We are looking for a crystal with a change in volume per atom of 2.038 %, give or take 0.080 %, among 9 iridium-doped crystals that contain silicon. Each candidate is calculated in turn with MACE-MPA-0, using MACE 0.3.16.

The table below gives the distance to the site's neighbours of every candidate, taken from earlier calculations.

```
candidate  crystal structure                      defect  mean distance to neighbours (Å)
NiRuSi4               P4/mmm  Ir-doped, cell of 24 atoms                             2.47
Si3N4                 P6_3/m  Ir-doped, cell of 42 atoms                             1.94
WSi2                  I4/mmm  Ir-doped, cell of 27 atoms                             2.63
CoNiSi4                 R-3m  Ir-doped, cell of 24 atoms                             2.45
Ru4Si3Ge                  R3  Ir-doped, cell of 32 atoms                             2.74
TiPtSi          half-Heusler  Ir-doped, cell of 24 atoms                             2.54
CoSi               CsCl type  Ir-doped, cell of 32 atoms                             2.48
RuSi                   P2_13  Ir-doped, cell of 32 atoms                             2.72
CoSi2               fluorite  Ir-doped, cell of 24 atoms                             2.45
```

Previous results suggest that, for iridium-doped crystals that contain silicon, the change in volume per atom is mostly smaller where the distance to the site's neighbours is larger. Candidates are picked with this in mind.

1. We begin with Ir-doped NiRuSi4. Its change in volume per atom is calculated as 0.242 %.
2. As the result is below the target, the next candidate should have a smaller distance to the site's neighbours. Ir-doped CoNiSi4, at 2.45 Å, comes out at 2.079 %.

This crystal is the one sought, and the search ends.